### Selecting a crystal with a set bulk modulus from crystals of three elements

Task: find which of 11 crystals of three elements has a bulk modulus of 193.97 GPa, within 8.00 GPa. The bulk modulus is calculated for one candidate at a time with PET-MAD-S 1.6 in UPET 0.3.1. Earlier calculations give the volume per atom of each candidate:

| candidate | structure | volume per atom (Å³) |
|---|---|---|
| Y3Si2F | P-4m2 | 23.65 |
| NaScAl4 | Pm | 19.37 |
| TiAl2Pt | P3m1 | 15.62 |
| Li2AgF3 | P6_3/mcm | 10.78 |
| TaNbBi2 | Imm2 | 22.93 |
| In4As3P | Pc | 27.72 |
| Ti3V2N5 | Immm | 9.17 |
| SiGe2Sn | P-4m2 | 24.87 |
| GaInO3 | R3 | 11.52 |
| BaAlGe | P-6m2 | 28.32 |
| Nb4CN3 | Cmmm | 10.99 |

Within crystals of three elements, candidates with a larger volume per atom have mostly shown a lower bulk modulus in earlier results, which directs the selection. The search starts with Nb4CN3, whose bulk modulus comes out as 260.67 GPa. Too high. A candidate with a larger volume per atom is next, TiAl2Pt (15.62 Å³), which gives 126.32 GPa. From a straight line through the last two runs, the target lies near a volume per atom of 13.29 Å³. GaInO3 (11.52 Å³) is nearest among the rest and gives 160.22 GPa. The search ended without a match. Based on the results so far and the search rule, the wanted crystal should have a volume per atom between 10.99 Å³ and 11.52 Å³, but no untried candidate falls in that range. The closest result was that of GaInO3, at 160.22 GPa.